I search 15 crystals of space group C2 for a maximum zone-centre phonon frequency without LO shift of 803.64 cm⁻¹ ± 20.00 cm⁻¹, calculating one candidate after another with PET-OMAD-S in UPET. The table shows the mean atomic mass, which is known for all candidates.

| candidate | mean atomic mass (u) |
|---|---|
| TiTaSi3Ge | 64.28 |
| CsRbGeI3Br3 | 101.27 |
| Si3GeSnC3 | 38.95 |
| Sb4Te3Se3 | 110.68 |
| Nb3AsP2 | 69.26 |
| Nb6As5P | 80.25 |
| Ge3Sn3N8 | 49.01 |
| TiVSi3Ge | 42.62 |
| ZrTiSi2Ge2 | 56.75 |
| Cd6TeSe3S2 | 91.92 |
| Si2GeO6 | 24.98 |
| Ta2SiGe3 | 101.31 |
| TiNbSi3Ge | 49.61 |
| In4SeS5 | 69.86 |
| In2B2SbAs2P | 69.23 |

I rely on a trend from earlier results for crystals of space group C2: those whose mean atomic mass is higher mostly have a maximum zone-centre phonon frequency without LO shift that is lower.

1. The first candidate is Cd6TeSe3S2, and its maximum zone-centre phonon frequency without LO shift comes out as 270.50 cm⁻¹.
2. The result is below the target. Next is TiVSi3Ge, whose mean atomic mass is lower at 42.62 u. It gives 426.15 cm⁻¹.
3. Below the target, so the next candidate should have a lower mean atomic mass. Si2GeO6, at 24.98 u, gives 1087.11 cm⁻¹.
4. A straight line through the last two results puts the target at a mean atomic mass of about 32.55 u. Of those left, Si3GeSnC3 comes nearest (38.95 u), and it gives 790.12 cm⁻¹.

The result is close enough to 803.64 cm⁻¹. I take this crystal as the answer.